## Which of the crystals of space group Cm has the wanted refractive index

The task is to find, among 11 crystals of space group Cm, a crystal with a refractive index of 2.417. The tolerance is 0.050. The calculations use PBEsol in the unnamed plane-wave code, one candidate at a time. The band gap of every candidate is known from earlier calculations. It is shown below.

\begin{tabular}{lr}
\hline
candidate & band gap (eV) \\
\hline
CaMg2ZnCd2S6 & 2.07 \\
LaY3O6 & 4.00 \\
B2PN & 1.82 \\
Cs2LiGaH5F & 1.72 \\
NbIn2SbO8 & 1.88 \\
Ga5BP6 & 1.06 \\
MgCdTe2 & 1.45 \\
B4AsP3 & 0.86 \\
Al2GaAsP2 & 1.33 \\
NaLi2TaSe3S & 2.66 \\
Mg2Cd2Se3S & 1.43 \\
\hline
\end{tabular}

Earlier results for crystals of space group Cm show a pattern. Those with a larger band gap mostly have a lower refractive index. This guides our choice among them. First, LaY3O6 is calculated. Its refractive index is 2.150. This result is too low. A crystal with a smaller band gap is tried next. That is NaLi2TaSe3S, with a band gap of 2.66 eV. It gives 1.739. NaLi2TaSe3S did not bring the value closer to the target. The rule of thumb fails in this case. So the band gap does not settle everything. We go on with the search. Since the result is too low, the next candidate has a smaller band gap. It is Mg2Cd2Se3S, whose band gap is 1.43 eV. The calculation gives 2.389. The value meets the target of 2.417. The search ends with this crystal.